To find the biaxial strain in the (100) plane giving TiTaNbCo9 (P4mm) a strain normal to the plane of 1.654 % (tolerance 0.200 %), a series of PBE calculations was carried out in VASP 6.6.1. The settings open to calculation are limited to -1.6, -0.8, +0.8 and +1.6 %.

The initial calculation, at +0.8 %, returns -0.765 %.

At this stage the result is too low. It is known that a crystal that is stretched in a plane usually gets thinner across it, so the search moved to -1.6 %, which gave 1.576 %.

This lies within the tolerance, so the search ends here.